To find which of 10 crystals of three elements reaches a minimum direct gap of 0.679 eV to within 0.080 eV, candidates were calculated in turn using PBE+D3(BJ) as implemented in GPAW 26.7.0.

For each candidate, the formation energy had already been calculated. These values are as follows.

```
candidate        formation energy (eV/atom)
B4AsN3 (P-6m2)                       0.2647
Al3AsP2 (P3m1)                      -0.5200
AsHO3 (R-3)                         -0.7803
VBiC2 (R3m)                          0.9310
TiSn2S6 (C2/m)                      -0.7853
InAgCl4 (C2/m)                      -0.9810
GeSn2Se6 (R-3)                      -0.2963
Ga3InTe4 (P3m1)                     -0.2930
Mo2TeS3 (P3m1)                      -0.7905
WMo3Se8 (Pmm2)                      -0.6542
```

Earlier results for crystals of three elements show that those with a higher formation energy mostly have a smaller minimum direct gap, and this trend guided the choice.

The first candidate is Mo2TeS3, whose minimum direct gap comes out as 0.955 eV.

As the value is above the target, WMo3Se8 is chosen next for its higher formation energy of -0.6542 eV/atom, and it gives 1.036 eV.

The value for WMo3Se8 departs from the expected trend, and the formation energy is therefore not all that counts. As the value is above the target, Al3AsP2 is chosen next for its higher formation energy of -0.5200 eV/atom, and it gives 2.420 eV.

Against the general tendency, Al3AsP2 lies further from the target, indicating that other factors besides the formation energy play a part. As the value is above the target, VBiC2 is chosen next for its higher formation energy of 0.9310 eV/atom, and it gives 0.662 eV.

Its result meets the target of 0.679 eV within the tolerance, which identifies it as the crystal sought.